Which of 12 films with (11-20) faces has a surface energy of 0.5 J/m²? A deviation of up to 0.1 J/m² is accepted. The surface energy is computed with PET-OMAD-S in UPET 0.3.1, for one crystal after another.

The following table lists the mean nearest-neighbour distance of each candidate. These values come from earlier calculations.

\begin{tabular}{lrrr}
\hline
candidate & crystal structure & film & mean nearest-neighbour distance (Å) \\
\hline
TaN(11-20) & WC type & 10.2 Å & 2.1467 \\
MgSnAs2(11-20) & R3m & 6.5 Å & 2.5561 \\
ZrWN2(11-20) & P-6m2 & 3.6 Å & 2.0324 \\
PdSe(11-20) & NiAs type & 3.9 Å & 2.4744 \\
RuMo(11-20) & WC type & 4.2 Å & 2.5217 \\
HgCdTe2(11-20) & P3m1 & 9.1 Å & 2.7640 \\
ZnHgTeSe(11-20) & P3m1 & 6.5 Å & 2.4938 \\
Al2AsP(11-20) & R3m & 9.9 Å & 2.3765 \\
ZrTi2C(11-20) & P6\_3/mmc & 4.5 Å & 2.2491 \\
Pd2Ir2SiGe(11-20) & P3m1 & 8.2 Å & 2.4481 \\
HfVWC3(11-20) & P3m1 & 7.8 Å & 2.0577 \\
Hf2AgN3(11-20) & R-3m & 6.5 Å & 2.0164 \\
\hline
\end{tabular}

Among films with (11-20) faces, a larger mean nearest-neighbour distance mostly goes with a lower surface energy. The search uses this to choose the next candidate. The first candidate is HfVWC3(11-20). Its surface energy comes out as 3.1 J/m². Since the value is too high, the next crystal needs a larger mean nearest-neighbour distance. MgSnAs2(11-20) has a mean nearest-neighbour distance of 2.5561 Å. Its calculated value is 0.6 J/m². The sought crystal has been found. No further candidates are checked.